# Screening crystals of space group P6_3/mmc that contain germanium by density of states near the Fermi level

Task: pick out, from 9 crystals of space group P6_3/mmc that contain germanium, one with a density of states near the Fermi level of 0.091 states/eV per atom (within 0.020 states/eV per atom). The density of states near the Fermi level comes from PBEsol runs in VASP 6.6.1, one crystal per run. From earlier calculations we have the volume per atom of all candidates. The table lists them.

\begin{tabular}{lr}
\hline
candidate & volume per atom (Å³) \\
\hline
SiGe2 & 17.10 \\
PdIrGe & 14.33 \\
FeNiGe & 11.63 \\
GdCrGe3 & 17.55 \\
Pt2Ge & 15.29 \\
Ca2Ge & 25.63 \\
Fe2Ge & 11.67 \\
Pd2Ge & 14.61 \\
Ni2Ge & 11.43 \\
\hline
\end{tabular}

Earlier results for crystals of space group P6_3/mmc that contain germanium show a pattern. Those with a larger volume per atom mostly have a lower density of states near the Fermi level. This guides our choice. Start with Pt2Ge. The calculated density of states near the Fermi level is 0.546 states/eV per atom. The result is above the target. We move to Ca2Ge, with a larger volume per atom of 25.63 Å³. Its result is 0.087 states/eV per atom. That is the crystal we wanted. It took two runs.